The task is to identify which of 10 crystals that contain tin has a formation energy within 0.100 eV/atom of -2.191 eV/atom, calculating the formation energy with LDA in the unnamed code for one candidate at a time.

The table below lists the volume per atom of every candidate, taken from earlier calculations.

| candidate | volume per atom (Å³) |
|---|---|
| Si7GeSnC7 (R3m) | 11.863 |
| Cu4AuSn (C2) | 13.511 |
| SrCaTiSnO6 (Pmm2) | 12.223 |
| SrSn2PbO6 (P4/mmm) | 13.057 |
| ThPdSn (half-Heusler) | 24.666 |
| HfCd2SnO6 (C2/m) | 12.021 |
| SiSn3C4 (P-43m) | 14.016 |
| Cu2SnS3 (Cc) | 18.934 |
| SrCaTi4Sn2O12 (I4/mmm) | 11.435 |
| Si2Ge2SnPb3 (Fmm2) | 28.680 |

The search draws on a trend seen earlier for crystals that contain tin: a larger volume per atom mostly comes with a higher formation energy. First, SrCaTi4Sn2O12 is calculated. Its formation energy is -3.021 eV/atom. Too low. Next is SiSn3C4, whose volume per atom is larger at 14.016 Å³. Result: 0.577 eV/atom. A straight line through the last two results puts the target at a volume per atom of about 12.030 Å³. Of the remaining crystals, HfCd2SnO6 comes nearest (12.021 Å³) and gives -2.230 eV/atom. This is the crystal the search was looking for.